Which of 12 crystals of three elements has a band gap of 3.32 eV, within 0.10 eV? We calculate the band gap with HSE06+D3 in VASP, one candidate at a time. We already know the mean atomic mass of every candidate, as the table shows.

| candidate | structure | mean atomic mass (u) |
|---|---|---|
| GeSbTe3 | R-3 | 115.44 |
| Zr3Se5S | R3 | 77.84 |
| PtSnS4 | P2/m | 73.67 |
| InBiS3 | R3m | 84.00 |
| BaPb3O4 | Pm | 102.87 |
| AlSbCl6 | C2/m | 45.18 |
| YSiTe3 | P-31m | 99.96 |
| ZrW2O8 | P-3m1 | 53.35 |
| AgCN | P6mm | 44.63 |
| PdPt3S8 | R-3m | 79.01 |
| Bi3SbS8 | Cm | 83.77 |
| Zn2Al2Se5 | P-3m1 | 64.40 |

Earlier results for crystals of three elements show that those with a higher mean atomic mass mostly have a smaller band gap. We use this to guide the choice. The first candidate is PdPt3S8. It gives 1.11 eV. That is too low, so we turn to a crystal with a lower mean atomic mass: AgCN, with 44.63 u. It gives 3.36 eV. So this is the crystal we want. The search takes two runs in total.